**Dependence of the strain normal to the plane of Ti4AlInO2 (P-6m2) on biaxial strain in the (10-10) plane**

Target: a strain normal to the plane of 1.0 % ± 0.2 % for Ti4AlInO2 (P-6m2). Parameter varied: biaxial strain in the (10-10) plane. Method: PBE, VASP. The available settings are limited to -1.6, -0.8, +0.8 and +1.6 %, and each run uses one of these.

An initial run at -1.6 % returns 1.5 %.

At this stage the result is too high, and a crystal that is stretched in a plane usually gets thinner across it. Setting +0.8 % is therefore run next. It gives -0.6 %.

A straight line through the last two runs reaches the target at about -1.03 %. The nearest available setting is -0.8 %, which gives 0.7 %.

No setting meets the tolerance. The target of 1.0 % lies between the results for the neighbouring settings -1.6 % and -0.8 %, but neither result is close enough. The nearer is -0.8 %, with 0.7 %. A straight line between the two results reaches the target at about -1.10 %.